At which biaxial strain in the (0001) plane does the strain normal to the plane of ZrTa6C7 (R-3m) come to 0.536 %? The tolerance is 0.100 %. Runs are done with PBEsol in the unnamed code. The available settings are -1.5, -0.75, +0.75 and +1.5 %. No others can be run.

Run 1, at +1.5 %: −1.042 %.

The value so far is too low. It is known that a crystal that is stretched in a plane usually gets thinner across it. So the next setting is −0.75 %. It gives 0.534 %. This is close enough. The search is complete after two runs.